The aim of this numerical experiment is to find, among 9 films that contain palladium, one whose density of states near the Fermi level is 0.52 states/eV per atom within 0.05 states/eV per atom. The density of states near the Fermi level is calculated with WC in SIESTA, one candidate at a time.

Values of the mean nearest-neighbour distance from earlier calculations are available for all candidates and are listed below.

\begin{tabular}{lrrr}
\hline
candidate & crystal structure & film & mean nearest-neighbour distance (Å) \\
\hline
PdSi(001) & Pnma & 15.4 Å & 2.44 \\
LiPd2Sb(110) & Heusler & 11.3 Å & 2.67 \\
PdRh(110) & – & 8 Å, Pd at the surface & 2.65 \\
PdS2(100) & Pbca & 8.3 Å & 2.16 \\
TiPdSi2(010) & P2\_1/m & 5.3 Å & 2.44 \\
PdPtRh2(110) & – & 8 Å, Pt at the surface & 2.67 \\
FePdRh2(110) & – & 8 Å, Fe at the surface & 2.58 \\
PdPtSiGe(100) & Pmn2\_1 & 5.4 Å & 2.43 \\
VPd3(100) & I4/mmm & 3.8 Å & 2.53 \\
\hline
\end{tabular}

Earlier results for films that contain palladium show that those with a larger mean nearest-neighbour distance mostly also have a higher density of states near the Fermi level, and this guides the choice of the next candidate.

1. The first candidate is FePdRh2(110), for which the density of states near the Fermi level comes out as 1.33 states/eV per atom.
2. Because the last result is too high, we move to PdPtSiGe(100), whose mean nearest-neighbour distance of 2.43 Å is smaller. The calculation yields 0.49 states/eV per atom.

That agrees with the target of 0.52 states/eV per atom closely enough, so this is the crystal in question, and the search stops.